Here we search 9 crystals that contain strontium for a minimum direct gap of 1.972 eV. The tolerance is 0.070 eV. We calculate one candidate after the other with optB86b-vdW in VASP. The structures used here come from an earlier relaxation with PBE. The mean atomic mass is already known for every candidate. Here it is:

| candidate | structure | mean atomic mass (u) |
|---|---|---|
| BaSrZr2O6 | Fm-3m | 50.34 |
| SrTi2PbO6 | Pmm2 | 48.65 |
| Sr4HfO6 | R-3c | 56.81 |
| BaSrTi2O6 | I4mm | 41.67 |
| BaSrTi2O6 | Pmm2 | 41.67 |
| SrTi2PbO6 | I4mm | 48.65 |
| SrZrO3 | I4/mcm | 45.37 |
| SrMoGeO6 | P312 | 39.13 |
| Sr2ZrHfO6 | Pmna | 54.09 |

We can lean on earlier results for crystals that contain strontium. In those, crystals with a higher mean atomic mass mostly had a larger minimum direct gap. The choice follows this trend.

The first candidate is Sr2ZrHfO6. Its minimum direct gap comes out as 3.682 eV. Too high. The next candidate should have a lower mean atomic mass. We choose BaSrTi2O6 (Pmm2), whose mean atomic mass is 41.67 u, and get 2.295 eV. This is too high, so we go to a crystal with a lower mean atomic mass. That is SrMoGeO6, with 39.13 u. Its result is 1.968 eV. The search is over after three runs: this crystal is the one we were looking for.